The search covered 12 films with (11-20) faces, and the aim was a surface energy of 0.550 J/m², within 0.070 J/m². The surface energy was obtained for each candidate in turn with PBEsol in VASP. Earlier calculations had already given the mean nearest-neighbour distance for every candidate. These values are collected below.

| candidate | crystal structure | film | mean nearest-neighbour distance (Å) |
|---|---|---|---|
| CdHg2Se3(11-20) | P3m1 | 8.7 Å | 2.5922 |
| Al2In3Sb4As(11-20) | R3m | 4.4 Å | 2.6364 |
| AlAs(11-20) | NiAs type | 9.4 Å | 2.5376 |
| Al3InN4(11-20) | P3m1 | 4.8 Å | 1.8660 |
| Mg3ZnSe4(11-20) | R-3m | 3.8 Å | 2.4598 |
| LaLuCO(11-20) | R3m | 5.3 Å | 2.2382 |
| NiP2O6(11-20) | P-31m | 6.7 Å | 1.6623 |
| Y3Si2I(11-20) | P-3m1 | 6.2 Å | 2.8391 |
| TiWN(11-20) | P3m1 | 6.0 Å | 2.0057 |
| AlIn2Sb2N(11-20) | P3m1 | 4.1 Å | 2.3164 |
| Al3Ga2SbAs4(11-20) | R3m | 4.1 Å | 2.4259 |
| Ga4InAs2P3(11-20) | R3m | 4.0 Å | 2.3386 |

The selection was guided by earlier results for films with (11-20) faces, in which the surface energy was mostly lower where the mean nearest-neighbour distance was larger. The search began with CdHg2Se3(11-20), which gave 0.231 J/m². This was too low, so a crystal with a smaller mean nearest-neighbour distance was taken next: Mg3ZnSe4(11-20), whose mean nearest-neighbour distance was 2.4598 Å. It gave 0.342 J/m². By a linear estimate through the last two results, the target lay at a mean nearest-neighbour distance of about 2.2117 Å. Of those not yet calculated, LaLuCO(11-20), at 2.2382 Å, came closest. It gave 1.764 J/m². A straight line through the last two results put the target at a mean nearest-neighbour distance of about 2.4274 Å. Of the candidates left, Al3Ga2SbAs4(11-20) came nearest, at 2.4259 Å, and it gave 0.562 J/m². It was thus the crystal that had been looked for, with a result matching the target of 0.550 J/m².